Among 11 crystals of the WC type, we seek one whose Debye temperature is 358.95 K, to within 20.00 K. Each candidate is calculated in turn with PET-OMAD-S, using UPET. Earlier work has established the mean nearest-neighbour distance of all candidates. The values are as follows.

| candidate | mean nearest-neighbour distance (Å) |
|---|---|
| WP | 2.4460 |
| TaN | 2.2161 |
| LiPd | 2.6065 |
| LiPt | 2.6224 |
| CuRu | 2.6030 |
| MoP | 2.4386 |
| CuIr | 2.6205 |
| TaC | 2.2564 |
| NbN | 2.2172 |
| VN | 2.0405 |
| ZrTe | 2.8965 |

Since earlier results for crystals of the WC type show that a larger mean nearest-neighbour distance mostly accompanies a lower Debye temperature, we let the mean nearest-neighbour distance guide the choice.

We begin with LiPd, for which the calculation gives 337.78 K. Since the value is too low, the next candidate should have a smaller mean nearest-neighbour distance. We choose CuRu (2.6030 Å), which gives 371.50 K. The result matches the target of 358.95 K within the tolerance, so this is the crystal we were looking for.